### Screening maximum zone-centre phonon frequencies without LO shift of crystals of space group Pnma

Which of 13 crystals of space group Pnma has a maximum zone-centre phonon frequency without LO shift of 95.38 cm⁻¹, within 20.00 cm⁻¹? Candidates are calculated one at a time with MACE-MPA-0 in MACE.

Known volumes per atom of the candidates, taken from earlier calculations:

```
candidate	volume per atom (Å³)
LaLuSe3	27.6
BaI2	44.3
LaLuO3	14.6
NiGe	13.7
Y2ZrO5	14.8
MgAgP	17.7
HfNbSi	17.6
TiSi	14.7
SnS	26.1
LaLuS3	24.2
ZrPtSi	16.6
Co2PdB	10.6
YGaO3	11.4
```

Guiding the choice: in earlier results for crystals of space group Pnma, those with a larger volume per atom mostly had a lower maximum zone-centre phonon frequency without LO shift.

First candidate: SnS, with a maximum zone-centre phonon frequency without LO shift of 280.74 cm⁻¹.

Above target, so the next pick is LaLuSe3, whose volume per atom, 27.6 Å³, is larger. Result: 195.81 cm⁻¹.

With the value too high, BaI2 comes next for its larger volume per atom of 44.3 Å³, and it gives 104.81 cm⁻¹.

Found it. This crystal meets the tolerance after three runs.